The aim is to find, among 9 crystals that contain niobium, a crystal whose formation energy is -1.37 eV/atom to within 0.08 eV/atom. The formation energy was computed with PBEsol in the unnamed plane-wave code, one candidate at a time. The following table lists the mean nearest-neighbour distance of each candidate, taken from earlier calculations.

| candidate | mean nearest-neighbour distance (Å) |
|---|---|
| NbIr6Ge6 (P6/mmm) | 2.533 |
| Nb4Ag2O11 (C2/m) | 1.892 |
| NbW2Ge6 (C222) | 2.628 |
| NbN (NiAs type) | 2.194 |
| Nb3W2 (Fmmm) | 2.741 |
| Zr2Nb2ReW (C2/m) | 2.824 |
| ZrHf2NbN4 (P4/mmm) | 2.219 |
| ScNbO4 (P2/c) | 1.940 |
| NbMo2Si6 (C222) | 2.540 |

Among crystals that contain niobium, a larger mean nearest-neighbour distance mostly goes with a higher formation energy, according to earlier results. This guides which candidate to try next. A first calculation for Nb4Ag2O11 gives -2.19 eV/atom. Too low a value calls for a larger mean nearest-neighbour distance. The next candidate is NbN, at 2.194 Å, and it gives -1.32 eV/atom. This crystal satisfies the target of -1.37 eV/atom, which ends the search.